We want to find the share of Sn replaced by Pb at which SiGeSn (Cm) has a lattice parameter c of 12.082 Å, within 0.030 Å. The runs are done with MACE-MPA-0 in MACE 0.3.16. Keep in mind that calculations are available only at 0, 25, 50, 75 and 100 %, so the answer has to be one of these settings.

The calculation at 100 % comes out at 12.484 Å. Result of the first run, at an extreme setting: too high. Settings on one side are therefore excluded, and 50 % is run next. It gives 12.199 Å. A straight line through the last two runs reaches the target at about 29 %. The nearest available setting is 25 %, which gives 12.079 Å. The result lies within the tolerance, and we are done.